### Worked example: the pressure at which ZnCd5O6 (P-3m1) reaches a given density

Worked exercise: using LDA in CP2K, determine the pressure for which the density of ZnCd5O6 (P-3m1) equals 9.1 g/cm³ to within 0.1 g/cm³. It should be borne in mind that the computations are limited to 0, 5, 10 and 20 GPa.

The opening run is made at 0 GPa, and it returns 8.2 g/cm³. As the current value is too low and pressure raises the density, the search moves to 5 GPa. This gives 8.5 g/cm³. The direction was correct but the distance too small, so 20 GPa comes next, giving 9.1 g/cm³. This lies within the tolerance, so we are finished after three runs.